**Choice of shear strain between [001] and [110] for a target mean nearest-neighbour distance in Zn2CoMo (P4/mmm)**

I ask at which shear strain between [001] and [110] the mean nearest-neighbour distance of Zn2CoMo (P4/mmm) reaches 2.580 Å, within 0.003 Å, and answer it with MACE-MPA-0 calculations in MACE. For this question I am restricted to runs at 0, +2.25, +4.5 and +6.75 %.

The run at 0 % comes first and gives 2.599 Å.

I began at an extreme setting, and the value came out too high. That leaves the settings on a single side, and of these I take +4.5 % next. The result is 2.557 Å.

A linear estimate from the last two runs puts the target near +2.0 %. I run at +2.25 %, the closest available setting, and get 2.578 Å.

With this value inside the tolerance, the search is complete after three runs.

Below, in order of execution, are all the runs covered in this entry.

| strain (%) | mean nearest-neighbour distance (Å) |
|---|---|
| 0 | 2.599 |
| 4.5 | 2.557 |
| 2.25 | 2.578 |